Question: which of 14 arsenic-doped crystals has a change in volume per atom of 3.713 %, within 0.200 %? We calculate the change in volume per atom with PET-OMAD-S in UPET, one candidate at a time.

Earlier calculations give the distance to the site's neighbours for each candidate, as follows.

| candidate | crystal structure | defect | mean distance to neighbours (Å) |
|---|---|---|---|
| Pb4SeS3 | Pm-3m | As-doped, cell of 32 atoms | 2.912 |
| NbP | I4_1md | As-doped, −2% biaxial strain in the (001) plane, cell of 36 atoms | 2.559 |
| CdHgS2 | P3m1 | As-doped, cell of 36 atoms | 2.534 |
| Sb4Te5Se | P1 | As-doped, cell of 40 atoms | 2.751 |
| NbSiC2 | P6_3mc | As-doped, cell of 32 atoms | 2.422 |
| Ge3Sn | Fmm2 | As-doped, cell of 32 atoms | 2.549 |
| Ir2P | antifluorite | As-doped, cell of 24 atoms | 2.458 |
| TaAgS3 | Cmcm | As-doped, cell of 30 atoms | 2.526 |
| Si5Ge9 | R3m | As-doped, cell of 42 atoms | 2.501 |
| Si3Ge | Amm2 | As-doped, +0.75% biaxial strain in the (11-20) plane, cell of 32 atoms | 2.445 |
| Hf3Rh3Si2Ge | P-6 | As-doped, cell of 27 atoms | 2.620 |
| Al3InC3 | P-6m2 | As-doped, cell of 28 atoms | 2.389 |
| AlSb | zinc blende | As-doped, cell of 32 atoms | 2.507 |
| WN | WC type | As-doped, cell of 36 atoms | 2.408 |

In earlier results for arsenic-doped crystals, distance to the site's neighbours and change in volume per atom mostly move in opposite directions: a larger distance to the site's neighbours, a smaller change in volume per atom. That tells us where to look.

The first run, for As-doped Si3Ge, gives 0.042 %. Too low. So next a crystal with a smaller distance to the site's neighbours: As-doped Al3InC3, whose distance to the site's neighbours is 2.389 Å. It gives 4.226 %. On a straight line through the last two points, the target needs a distance to the site's neighbours of roughly 2.396 Å. Nearest among those left: As-doped WN, at 2.408 Å. It gives 3.809 %. That matches the target of 3.713 %, so this crystal is the one, found after three runs.